Out of 16 crystals of three elements, I wanted one whose maximum zone-centre phonon frequency without LO shift came to 385 cm⁻¹ within 20 cm⁻¹. I ran PET-OMat-S calculations in UPET 0.3.1, one candidate after another. The table below lists the mean nearest-neighbour distance of each candidate, taken from earlier calculations.

```
candidate  structure  mean nearest-neighbour distance (Å)
YZnPb           Imma                                2.994
VWN2            Imm2                                2.126
HfMo2Si2      I4/mmm                                2.506
Mo3Si3C5          Cm                                1.917
Al5GaN6           R3                                1.906
CoRe2Si        F-43m                                2.598
YAlN2          P-3m1                                2.243
InCo2Ni       I4/mmm                                2.622
ZrMo3N4         Cmmm                                2.167
Zr5TaC4         P3m1                                2.251
Cu6SeS5           Cm                                2.233
TiCr2Mo      Heusler                                2.609
Ti2Ni3S2        R-3m                                2.305
Pd3PtSi4          Pm                                2.445
AlNi4Ge3       Im-3m                                2.543
Y2GaAg        P4/mmm                                3.113
```

I relied on a trend seen in earlier results for crystals of three elements: a larger mean nearest-neighbour distance mostly came with a lower maximum zone-centre phonon frequency without LO shift.

1. First I calculated AlNi4Ge3. Its maximum zone-centre phonon frequency without LO shift was 276 cm⁻¹.
2. That was too low, so I took a crystal with a smaller mean nearest-neighbour distance next: Ti2Ni3S2, with a mean nearest-neighbour distance of 2.305 Å. It gave 377 cm⁻¹.

Since that was close enough to 385 cm⁻¹, this crystal was the one sought.